## Determination of the pressure that sets the band gap of KYSn2O6 (Amm2)

Calculations with r2SCAN in GPAW determine which pressure brings the band gap of KYSn2O6 (Amm2) to 2.547 eV, within 0.040 eV. The settings at which a run can be performed are 0, 2.5, 5 and 7.5 GPa, and no intermediate values are available.

The first run, at 0 GPa, gives 2.271 eV.

The first run used the outermost setting and gave a value that is too low. Only settings on one side remain, so the next run uses 5 GPa. It gives 2.652 eV.

The last two runs define a straight line that meets the target at about 3.6 GPa. At 2.5 GPa, the nearest setting available, the result is 2.469 eV.

No available setting meets the target. The neighbouring settings 2.5 GPa and 5 GPa give results on either side of 2.547 eV, both outside the tolerance. Closest is 2.5 GPa, with 2.469 eV. Linear interpolation between the two places the target at about 3.6 GPa.

The table below lists all runs described above in the order in which they were carried out.

| pressure (GPa) | band gap (eV) |
|---|---|
| 0 | 2.271 |
| 5 | 2.652 |
| 2.5 | 2.469 |